### Finding the number of layers that gives PtO2 (CdI2 type) a set ionisation energy

At which number of layers does the ionisation energy of PtO2 (CdI2 type) come to 8.090 eV, within 0.004 eV? We find out with HSE06@PBE in GPAW 26.7.0. Before these calculations we relax all structures with PBE+D3(BJ). The runs exist for 1, 2, 3 and 5 layers, and for no other settings.

At 5 layers the calculation gives 8.081 eV. With the first run placed at the extreme end of the range and its result too low, the search could only move in one direction. 2 layers was therefore tried next, giving 8.110 eV. The results at 2 layers and 5 layers bracket the target. The next run, at 3 layers, lies between them and yields 8.091 eV. We are within the tolerance now, and the search stops after three runs.